Which of 11 crystals with the cubic perovskite structure has a lattice parameter a of 3.89 Å, within 0.07 Å? The lattice parameter a is calculated with vdW-DF-cx in SIESTA, one candidate at a time. The table below gives the known mean atomic mass of every candidate.

| candidate | mean atomic mass (u) |
|---|---|
| BaCuH3 | 40.78 |
| BaScO3 | 46.06 |
| CaTiO3 | 27.19 |
| BaInH3 | 51.03 |
| KPbCl3 | 70.53 |
| CsPbI3 | 144.16 |
| BaSnO3 | 60.81 |
| CsPbCl3 | 89.29 |
| BaZrO3 | 55.31 |
| LaAuO3 | 76.78 |
| CsNbO3 | 54.76 |

Among crystals with the cubic perovskite structure, a higher mean atomic mass has in earlier results mostly gone with a larger lattice parameter a. The search makes use of this.

Starting with CsPbI3, the result is 6.29 Å. As the value is above the target, BaZrO3 is tried next, having a lower mean atomic mass (55.31 u). It yields 4.20 Å. From a straight line through the last two points, a mean atomic mass of about 42.13 u is expected to meet the target. BaCuH3 comes closest at 40.78 u and gives 3.89 Å. This lies within the tolerance of the target, and the crystal is the one looked for. The search ends after three runs.